Selection of a crystal with a prescribed surface energy from films with (001) faces

This entry documents a search among 13 films with (001) faces for a surface energy of 1.462 J/m² (tolerance 0.060 J/m²), evaluating candidates individually with rigid-ion Morse in LAMMPS 22 Jul 2025.

Values of mean nearest-neighbour distance from earlier calculations are available for all candidates and are shown here.

```
candidate	crystal structure	film	mean nearest-neighbour distance (Å)
LiAlO2(001)	P4_12_12	11.0 Å	1.75
Sr2TiO4(001)	I4/mmm	6.3 Å	2.18
LiFeO2(001)	I4_1/amd	6.1 Å	2.00
SrMgO2(001)	Pnma	5.7 Å	2.04
GdScO3(001)	Pnma	8.2 Å	2.13
Al2Si2O7(001)	C2/c	13.2 Å	1.61
ZrO2(001)	P4_2/mnm	4.8 Å	2.02
ZnSnO3(001)	C2/m	6.0 Å	1.95
MgSn2O5(001)	Cmcm	5.1 Å	1.94
SrSnO3(001)	Pnma	8.7 Å	2.10
MnO(001)	rock salt	11.1 Å	2.22
TiGeO4(001)	P2_1/c	9.8 Å	1.85
ZrTiO4(001)	P2/c	12.7 Å	1.94
```

Earlier results for films with (001) faces show that those with a larger mean nearest-neighbour distance mostly have a lower surface energy. This guides the choice of the next candidate.

For MgSn2O5(001), the first crystal calculated, the surface energy is 2.036 J/m². To bring the result down, a crystal with a larger mean nearest-neighbour distance is chosen, namely SrSnO3(001) at 2.10 Å, and it yields 1.704 J/m². A linear estimate from the last two results places the target near a mean nearest-neighbour distance of 2.22 Å. The closest remaining candidate is MnO(001), at 2.22 Å, which yields 0.964 J/m². On a straight line through the last two points, the target corresponds to a mean nearest-neighbour distance of approximately 2.14 Å. The nearest remaining crystal, GdScO3(001) (2.13 Å), gives 1.448 J/m². The search therefore ends with this crystal, having required four runs in total.